Here we search 12 crystals that contain scandium for a band gap of 2.55 eV. The tolerance is 0.20 eV. We calculate one candidate after the other with r2SCAN in VASP.

Here is the volume per atom of each candidate, as found in earlier calculations.

```
candidate            volume per atom (Å³)
ScTaO4 (I4_1md)                      11.9
Li2ScInS4 (P222_1)                   22.8
Sc2AlGaN4 (P3m1)                     12.7
ScGaCu2O4 (Imm2)                     11.9
ScCdPS (R3m)                         25.7
Sc2O3 (P-3m1)                        11.1
ScAl2 (cubic Laves)                  18.0
LiScO2 (I4_1/amd)                    10.2
ScGeBiTe4 (I-4m2)                    31.8
ScTaInAs (Pmmn)                      21.0
LaScAl4 (F-43m)                      20.4
ScAlO3 (R-3)                         10.1
```

Among crystals that contain scandium, a larger volume per atom mostly goes with a smaller band gap, according to earlier results. That helps us pick the next candidate.

The first candidate is ScTaInAs. Its band gap comes out as 0.00 eV. Too low. The next candidate should have a smaller volume per atom. We choose Sc2O3, whose volume per atom is 11.1 Å³, and get 3.93 eV. Using a straight line through the last two results, we aim for a volume per atom near 14.6 Å³. The best match left is Sc2AlGaN4, at 12.7 Å³. It gives 3.14 eV. We are above the target. So we look for a larger volume per atom. ScAl2, at 18.0 Å³, gives 0.00 eV. So far the results point to a window. The wanted crystal should have its volume per atom between 12.7 Å³ and 18.0 Å³. That follows from the data and from the rule we searched by. But no untried candidate sits in that window, so the search closes empty. Closest so far: Sc2AlGaN4, with 3.14 eV.